This section searches 13 crystals that contain silver for an elastic constant C13 of 36.15 GPa, with a tolerance of 2.00 GPa. We compute the elastic constant C13 of one candidate after another with PET-MAD-S 1.6 in UPET 0.3.1. Previous calculations provide the formation energy of all candidates, and the following table summarizes them.

```
candidate,formation energy (eV/atom)
Ag2SnBi (P-6m2),0.20
Li3AgSe2 (R-3m),-0.88
Ca3Ag3SbP2 (P-6),-0.82
BaAgAs (P6_3/mmc),-0.96
La2MgInAg4 (P4/mmm),-0.33
InAg2Sn (P-6m2),0.08
InAgAuSn (P3m1),-0.09
TlAgS2 (I-42d),-0.26
LiIn2Ag2 (R-3m),-0.15
Al3Cu3Ag (R3m),0.04
TlAgSe2 (I-42d),-0.26
BaAg4SbP (R3m),-0.36
AgAu3PtIr (P4mm),0.12
```

The choice of candidates draws on earlier results for crystals that contain silver: within this group, a higher elastic constant C13 mostly accompanies a higher formation energy.

1. The first candidate is BaAgAs, and its elastic constant C13 comes out as 25.62 GPa.
2. The value lies below the target. We therefore choose Ca3Ag3SbP2, with a higher formation energy of -0.82 eV/atom, and obtain 37.08 GPa.

Here the result agrees with the target of 36.15 GPa, which identifies this crystal as the one sought.